### Finding a crystal with a chosen mean nearest-neighbour distance among crystals of space group R3

Among 10 crystals of space group R3, we are looking for one whose mean nearest-neighbour distance is 2.11 Å, to within 0.02 Å. Each candidate is calculated in turn with MACE-MPA-0 in MACE 0.3.16. For every candidate, the mean atomic mass is known in advance and listed below.

| candidate | mean atomic mass (u) |
|---|---|
| Ni4P3S5 | 40.7 |
| FeNi2SbO6 | 39.1 |
| YIn3O6 | 52.9 |
| Sc3BiO6 | 44.0 |
| Na3AsH6O7 | 15.4 |
| VAlCo2O6 | 29.2 |
| AlInO3 | 38.0 |
| AlGa5As4P2 | 61.4 |
| GaIn2BiO6 | 60.4 |
| Fe3MoGe4 | 69.3 |

For crystals of space group R3, earlier results point to a simple trend: the mean atomic mass and the mean nearest-neighbour distance tend to rise together, so a higher mean atomic mass mostly means a larger mean nearest-neighbour distance. That trend guides our choice.

First up is FeNi2SbO6. Its mean nearest-neighbour distance is 2.00 Å.

Too low. The next candidate should have a higher mean atomic mass, so we pick Sc3BiO6, with 44.0 u, and get 2.12 Å.

This crystal matches the target of 2.11 Å, so the search ends after two runs.